Target: volume per atom of Pt8Bi2Te (P4/mmm) equal to 18.03 Å³, tolerance 0.03 Å³. Variable: pressure. Method: PET-OMAD-S. Program: UPET. Runs are available only at the following settings: 0, 1.5, 3 and 4.5 GPa.

The first run is made at 0 GPa and gives 18.18 Å³.

Because pressure lowers the volume per atom, and the value obtained so far is too high, the search moves to 3 GPa. This run gives 17.84 Å³.

From a linear estimate the target lies at about 1.3 GPa. At 1.5 GPa, the nearest available setting, the value is 18.01 Å³.

The tolerance is met. No further runs are made.

All runs described above are listed below in order of execution.

```
pressure (GPa)  volume per atom (Å³)
0                              18.18
3                              17.84
1.5                            18.01
```